Here, 8 crystals of space group P-6m2 are candidates. One of them should have an elastic constant C12 of 99 GPa, within 4 GPa. The candidates are calculated one by one with PET-OMat-S, using UPET.

The volume per atom of each candidate is known from earlier calculations. The values are listed below.

\begin{tabular}{lr}
\hline
candidate & volume per atom (Å³) \\
\hline
Zr6GaSn & 21.62 \\
Ti5C2N3 & 10.20 \\
Fe2SiGe & 13.67 \\
CrMoB4 & 8.55 \\
Rb2HfCdTe4 & 42.70 \\
Rb2HfCdSe4 & 35.75 \\
Rb2HfCdS4 & 32.26 \\
Fe7Si4 & 11.84 \\
\hline
\end{tabular}

Earlier results are available for crystals of space group P-6m2. They show that those with a larger volume per atom mostly have a lower elastic constant C12, and the candidates are chosen accordingly. A first calculation is made for Rb2HfCdTe4. It gives 27 GPa. The value is too low. The next candidate, Zr6GaSn, has a smaller volume per atom (21.62 Å³). For it, 86 GPa is obtained. The target is placed at a volume per atom of about 16.98 Å³ by a straight line. The nearest candidate left is Fe2SiGe, with 13.67 Å³. It gives 142 GPa. The search ends without a match. From the results so far and the search rule, the wanted crystal should have a volume per atom between 13.67 Å³ and 21.62 Å³. No untried candidate falls in this range. The closest result was obtained for Zr6GaSn, at 86 GPa.